How to set the thickness of a film with (001) faces so that MgO (rock salt) reaches a chosen minimum direct gap

The question is at which thickness of a film with (001) faces the minimum direct gap of MgO (rock salt) reaches 3.624 eV, within 0.009 eV. I answered it with LDA calculations in VASP 6.6.1. The settings available are 6.2, 8.3, 10.4 and 12.5 Å. No other values can be run.

At 8.3 Å the result is 3.723 eV.

Too high, but a single run doesn't show the trend. A second run at 12.5 Å gives 3.799 eV.

That step went the wrong way, so the next run is on the other side, at 6.2 Å. It gives 3.627 eV.

6.2 Å is the answer, with 3.627 eV, reached in three runs.

Below is a summary of every calculation mentioned above, listed in the order it was done.

| thickness (Å) | minimum direct gap (eV) |
|---|---|
| 8.3 | 3.723 |
| 12.5 | 3.799 |
| 6.2 | 3.627 |